# Matching an elastic constant C44 within crystals that contain gallium

The goal is to find, among 17 crystals that contain gallium, one with an elastic constant C44 of 56 GPa ± 3 GPa. Each candidate is calculated with PET-OMat-S in UPET 0.3.1. The volume per atom of each candidate is known from earlier calculations:

```
candidate           volume per atom (Å³)
Ga2FeSe4 (I-42m)                    24.9
Al2GaIn2Sb5 (R3m)                   32.6
Ga3Co2Ir (P4/mmm)                   12.8
MnGa2PbO6 (P-6m2)                   12.6
Mn2GaCoN (P4/mmm)                   10.8
TiGa2Ag (P-6m2)                     16.8
Mn3GaN (Pm-3m)                      10.8
AlGaBP3 (P3m1)                      17.7
Ga4InSb3P2 (R3m)                    27.4
GaPt2 (P-62m)                       15.3
AlGaInN3 (P4mm)                     11.3
AlGa5As6 (P3m1)                     23.8
Al2GaAs3 (P3m1)                     23.6
BaZrGa6 (P4/mmm)                    21.5
LaYGa4Rh6 (P6/mmm)                  17.6
Al3Ga3Sb5P (P3m1)                   28.6
Zn4GaNi5 (P4/m)                     12.1
```

Previous results for crystals that contain gallium show volume per atom and elastic constant C44 moving in opposite directions in most cases, with a larger volume per atom usually paired with a lower elastic constant C44. This guides the selection. The search begins with Al3Ga3Sb5P, whose elastic constant C44 is 24 GPa. Too low. The next candidate, BaZrGa6, has a smaller volume per atom of 21.5 Å³ and gives 35 GPa. Below the target, so the search turns to a smaller volume per atom. GaPt2, at 15.3 Å³, yields 55 GPa. This is the crystal the search was looking for.